## Screening films that contain antimony by electron affinity

The question is which of 12 films that contain antimony has an electron affinity of 3.686 eV, within 0.100 eV. I calculated the electron affinity one candidate at a time with PBEsol in VASP 6.6.1. The table below lists the mean nearest-neighbour distance of every candidate, as known from earlier calculations.

| candidate | crystal structure | film | mean nearest-neighbour distance (Å) |
|---|---|---|---|
| Al2SbP(11-20) | P3m1 | 8.2 Å | 2.416 |
| ZnSiSbAs(11-20) | R3m | 4.1 Å | 2.368 |
| Mg4AlSb(11-20) | R-3m | 4.7 Å | 2.763 |
| Al6SbAs3P2(010) | Cm | 12.1 Å | 2.409 |
| LiLaSb2(100) | P4/nmm | 6.5 Å | 2.884 |
| ZnSb2O6(001) | P4_2/mnm | 18.7 Å | 1.977 |
| CaZnCdSb2(11-20) | P3m1 | 6.8 Å | 2.777 |
| CaSb2O6(11-20) | P-31m | 7.9 Å | 1.995 |
| GaBSb2(11-20) | R3m | 4.0 Å | 2.305 |
| Al6Sb3As2P(010) | Cm | 18.7 Å | 2.477 |
| Sb2Te2Se(010) | C2/m | 6.3 Å | 2.725 |
| NaSb(001) | P2_1/c | 5.5 Å | 3.014 |

For films that contain antimony, earlier results show that those with a larger mean nearest-neighbour distance mostly have a smaller electron affinity, so I used that to guide the choice. First I calculated ZnSiSbAs(11-20) and got 4.317 eV. Since the value is too high, the next choice is Al6Sb3As2P(010), whose mean nearest-neighbour distance is larger at 2.477 Å. The result is 4.429 eV. That result for Al6Sb3As2P(010) goes against the trend, so the mean nearest-neighbour distance alone doesn't decide it. I continued from this point. Since the value is too high, the next choice is Sb2Te2Se(010), whose mean nearest-neighbour distance is larger at 2.725 Å. The result is 4.323 eV. With the value too high, the next candidate is NaSb(001), with a larger mean nearest-neighbour distance (3.014 Å). It yields 2.481 eV. Fitting a straight line to the last two results, the target should be at a mean nearest-neighbour distance of roughly 2.825 Å. The closest remaining candidate is CaZnCdSb2(11-20) (2.777 Å), which gives 3.644 eV. So this crystal is the answer, after five runs.